This page records a search for the pressure that gives Ti2InB2 (P-6m2) a density of 6.11 g/cm³, within 0.02 g/cm³. All runs were made with PBE in the unnamed plane-wave code. No settings other than -2, -1, 0, 0.3, 0.7, 1.5, 3, 5, 7.5 and 10 GPa are accessible for the runs.

A starting run at 3 GPa yields 6.02 g/cm³. Because pressure raises the density, a value that is too low indicates on which side the next setting should lie. The setting 10 GPa was taken and yielded 6.27 g/cm³. The linear estimate from the last two runs is about 5.52 GPa. At 5 GPa, the closest setting available, 6.10 g/cm³ is obtained. The result lies close enough to the target, and no further runs are needed. In total, three runs were made.